Target: a volume per atom of 10.25 Å³ (within 0.02 Å³) for TaN (WC type). The pressure is varied and each setting is calculated with LDA in SIESTA. Calculations are available only at 0, 3, 6, 9 and 12 GPa.

At 0 GPa, the starting point, the result is 10.40 Å³. The last result is too high. As pressure lowers the volume per atom, the next candidate is 6 GPa, whose run gives 10.24 Å³. This is within the tolerance of the target, and the search ends after two runs.